Calculations with PET-OMAD-S in UPET are used to locate the share of Zn replaced by Mg at which the lattice parameter c of ZnSiN2 (P3m1) equals 5.266 Å to within 0.002 Å. Runs are available only at 0, 33.3, 66.7 and 100 %.

A first calculation at 0 % yields 5.207 Å. A run at one limit of the range gave a value that is too low. The search can only move inward from there. Next comes 66.7 %, with a result of 5.265 Å. This meets the target of 5.266 Å within the allowed deviation. No further runs are needed.